Among 11 crystals of space group P-3m1 that contain arsenic, I look for one whose density of states near the Fermi level is 0.60 states/eV per atom within 0.02 states/eV per atom. Each candidate gets its own PBEsol calculation in GPAW.

The volume per atom of each candidate is known from earlier calculations and is listed below.

```
candidate	volume per atom (Å³)
VFeAs2	14.32
GaAl3As4	18.37
VMnAs2	14.96
Sr2NbAsTe6	30.61
CrFeAs2	14.39
As3Se2S	19.98
VCrAs2	15.41
NbMnAs2	15.80
AlInAs2	20.48
GaAlAs2	18.63
Al3AsP2	16.71
```

Earlier results for crystals of space group P-3m1 that contain arsenic show that those with a larger volume per atom mostly have a smaller value of density of states near the Fermi level. I use this to choose the next candidate.

I start with VCrAs2, which gives 0.71 states/eV per atom. That is too high, so I take a crystal with a larger volume per atom next: GaAl3As4, whose volume per atom is 18.37 Å³. It gives 0.30 states/eV per atom. Drawing a straight line through the last two points, I expect the target near a volume per atom of 16.20 Å³. I take NbMnAs2, at 15.80 Å³ the nearest one left, and get 0.60 states/eV per atom. That matches the target of 0.60 states/eV per atom within the tolerance, and I stop after three runs.